Finding the strain along [010] under uniaxial stress that gives SnS (Cmcm) the wanted refractive index at 589 nm

The task is to find out at which strain along [010] under uniaxial stress the refractive index at 589 nm of SnS (Cmcm) equals 5.281, within 0.008, using calculations with SCAN in VASP. Before these calculations, the crystal structures had been relaxed with a different method, r2SCAN+rVV10. For this question, the runs are limited to -1.6, -0.8, 0, +0.8 and +1.6 %. Other settings cannot be computed here.

At 0 %, the first calculation gives 5.212.

That is too low, and one run alone does not tell us which way to go, so we make a second run at +0.8 %. It gives 5.171.

A linear estimate based on the last two runs points to about -1.35 %. At -1.6 %, the nearest available setting, the result is 5.282.

That meets the target: at -1.6 %, the value is 5.282. We needed three runs to get here.